Determination of the biaxial strain in the (001) plane required for a target band gap in Rb2KInF6 (Fm-3m)

Calculations at the r2SCAN level with VASP were used to find the biaxial strain in the (001) plane for which the band gap of Rb2KInF6 (Fm-3m) equals 6.25 eV to within 0.01 eV. No runs are possible at settings other than 0, +1.2, +2.4 and +3.6 %.

At +2.4 %, a value of 6.12 eV was obtained. The first result is below the target, so a second point at +3.6 % was calculated to find the direction of change. A value of 6.06 eV was obtained. A linear estimate based on the last two results places the target near -0.2 %. The closest available setting is 0 %, at which 6.25 eV was obtained. The target of 6.25 eV is thus met within the tolerance, and the search was concluded after three runs.

The following table collects every run described in this section, in the sequence in which it was carried out.

```
strain (%)  band gap (eV)
2.4                  6.12
3.6                  6.06
0                    6.25
```